The question was at which pressure the minimum direct gap of NaLaZr2O6 (Pmm2) reaches 3.770 eV, to within 0.009 eV. I've tried to answer it with PBE calculations in GPAW. The calculations can only be run at 0, 3, 6 and 9 GPa.

The first run, at 6 GPa, gave 3.643 eV.

Too low, then, though from one point there's no telling which way to go. I therefore did a second run at 9 GPa, which came out at 3.591 eV.

Drawing a straight line through the last two results gives about −1.3 GPa for the target. The closest setting I could use was 0 GPa, and there the result was 3.770 eV.

That falls within the tolerance, so no further runs were needed.